# Si2GeO6 (C222): mean nearest-neighbour distance against biaxial strain in the (100) plane

Goal: the biaxial strain in the (100) plane where Si2GeO6 (C222)'s mean nearest-neighbour distance comes to 1.6345 Å, within 0.0008 Å. Calculations are done with PBEsol in VASP. We can run the calculation at -3, -1.5, 0, +1.5 and +3 % only.

We begin at 0 % and get 1.6304 Å. At this point the value is too low. The next setting follows from a known fact: stretching a crystal usually moves its atoms apart. So we take +3 %. This gives 1.6397 Å.

A linear estimate from the last two runs gives about +1.3 %. The closest setting we can use is +1.5 %. The result is 1.6348 Å. That is close enough. The search took three runs.